The task is to find the share of V replaced by Mo at which V2C (CdI2 type) has a mean nearest-neighbour distance of 2.0453 Å, to within 0.0050 Å, using calculations with PBEsol in the unnamed plane-wave code. Keep in mind that runs are available only at 0, 25, 50, 87.5 and 100 %, so the answer has to be one of these values.

The first calculation, at 25 %, yields 2.0225 Å. This is too low, and from a single run we cannot tell which way to go, so we make a second run at 0 %. It gives 2.0046 Å. A linear estimate from the last two runs puts the target at roughly 57 %. The nearest setting available is 50 %, which gives 2.0419 Å. This meets the target of 2.0453 Å within the tolerance, and the search is complete.